For LaSi (Pnma), the pressure giving a mean nearest-neighbour distance of 2.7880 Å, with a tolerance of 0.0020 Å, was searched for. The calculations were carried out at the PBEsol level using VASP 6.6.1. Calculations can be performed only at the following settings: 0, 1, 2, 3 and 4 GPa.

A first calculation was made at 0 GPa, yielding 2.8006 Å. So far the result is too high. It is known that pressure usually brings the atoms closer together. Accordingly, 1 GPa is chosen as the next setting, and 2.7890 Å is obtained. The target of 2.7880 Å is thus met within the tolerance, and the search is ended after two runs.